The question is which of 13 crystals that contain indium has a minimum direct gap of 0.24 eV, within 0.05 eV. I calculated candidates one at a time using PBE+D3(BJ) in CP2K 2026.2. I collected the volume per atom of the candidates from earlier calculations in this table:

```
candidate,volume per atom (Å³)
InGaZnO4 (R3m),12.1
Al2Ga2InSb5 (Imm2),30.4
GaInN2 (P3m1),13.8
GaInP2 (R3m),23.0
In2O3 (R-3c),13.2
InTe (P-6m2),35.6
ZnAlInO4 (R3m),11.4
AlInAsP (P3m1),24.3
AlGaInP3 (Imm2),22.0
AlInAs2 (R3m),25.6
Ga3InO6 (Cm),11.7
InCuGeSe4 (I-4),25.2
In2O3 (Ia-3),13.6
```

In earlier results for crystals that contain indium, the minimum direct gap is mostly smaller when the volume per atom is larger. This trend guides the choice.

1. For In2O3 (Ia-3), the first one I calculated, the minimum direct gap is 0.89 eV.
2. Since the result is above the target, I picked AlInAsP, with a larger volume per atom of 24.3 Å³. Its result is 1.18 eV.
3. AlInAsP broke the rule of thumb, moving away from the target, so volume per atom is only a rough guide. The search continued. To bring the value down I chose InTe, with a larger volume per atom (35.6 Å³). It gives 0.21 eV.

That matches the target of 0.24 eV within the tolerance, so this crystal is the one, found after three runs.